## Si3Sn (Pmn2_1): finding the thickness of a hydrogen-capped film with (100) faces that gives a chosen ionisation energy

At what thickness of a hydrogen-capped film with (100) faces does the ionisation energy of Si3Sn (Pmn2_1) reach 5.001 eV, within 0.020 eV? Calculations with WC in SIESTA answer this question. Only the settings 4, 6, 8.1 and 10.1 Å can be computed.

Starting at 8.1 Å, we obtain 4.654 eV. The result lies below the target. A single run cannot reveal the trend, so the next run is at 10.1 Å. The value there is 4.589 eV. The value moved away from the target. We therefore turn to 6 Å, on the other side, which yields 4.771 eV. A further step in the same direction is needed. The run at 4 Å gives 5.005 eV. This lies within the tolerance. The search ends here.